Dependence of the maximum gap near the Fermi level of ZrTiPb2O6 (P4mm) on the share of O replaced by N

Calculations with r2SCAN, performed in VASP 6.6.1, are used to find the share of O replaced by N at which ZrTiPb2O6 (P4mm) has a maximum gap near the Fermi level of 2.25 eV, allowing a deviation of 0.07 eV. The atomic positions and cell shapes were optimized in advance with another method, PBEsol. Calculations are available only at the settings 0, 4.17, 8.33 and 16.67 %.

A first calculation at 8.33 % gives a value of 1.90 eV. This is too low. A single run does not show which way the setting should move, so a second run is made at 0 %. It gives 2.79 eV. A linear estimate from the last two results places the target near 5.1 %. The closest setting that can be used is 4.17 %, and it yields 2.24 eV. The result falls within the tolerance, which ends the search after three runs.

Each run mentioned above appears in the table below, listed in the order of its calculation.

```
share replaced (%)  max. gap near the Fermi level (eV)
8.33                                              1.90
0                                                 2.79
4.17                                              2.24
```